## Choosing one of the crystals of three elements by its formation energy

The question here was which of the 13 crystals of three elements reaches a formation energy of -0.407 eV/atom to within 0.100 eV/atom. I used PBE in Quantum ESPRESSO 7.5 and calculated the candidates one after the other.

The table below lists the mean atomic mass of each candidate, which was already known.

| candidate | structure | mean atomic mass (u) |
|---|---|---|
| HfFeNi | P-4m2 | 98 |
| Li6HgCl8 | Fm-3m | 35 |
| Co2IrRu | C2/m | 103 |
| ZnNi3B | Pm-3m | 50 |
| GaIn3Sb4 | Pm | 113 |
| ZrSiO4 | R-3m | 31 |
| AgAu3Pd4 | C2/m | 141 |
| CsKF2 | P4/mmm | 53 |
| MgOsP2 | R3m | 69 |
| Ni3PtGe4 | P2_1/m | 83 |
| ScAl5N6 | P31m | 22 |
| TiNbO4 | Pmn2_1 | 34 |
| NiPtRu2 | P3m1 | 114 |

Among crystals of three elements, a higher mean atomic mass mostly goes with a higher formation energy, according to earlier results. This helped me decide which candidate to try.

1. The search started with AgAu3Pd4, whose formation energy turned out to be -0.069 eV/atom.
2. Because the result was too high, I looked for a lower mean atomic mass and chose NiPtRu2 at 114 u. I got 0.030 eV/atom.
3. The result of NiPtRu2 went against the trend I had assumed, which means the mean atomic mass does not explain everything. I continued with the remaining candidates. Since the result was above the target, I moved to a lower mean atomic mass and tried HfFeNi (98 u), which gave -0.380 eV/atom.

This crystal is the one I was looking for, so the search ended there.